The task is to find the biaxial strain in the (001) plane that gives Fe2NiB3 (Cmcm) a volume per atom of 7.603 Å³ within 0.020 Å³. Each run is a PBE calculation in the unnamed code. The set of possible settings is fixed: -4.5, -3, -1.5 and 0 %.

A first calculation at 0 % returns 7.936 Å³. So far the value is too high. The next setting follows from the fact that stretching a crystal usually gives it more volume, which points to -1.5 %. Its result is 7.822 Å³.

A linear estimate from the last two points puts the target near -4.4 %. The closest setting that can be run is -4.5 %, and it gives 7.593 Å³. With this result inside the tolerance, the search is complete after three runs.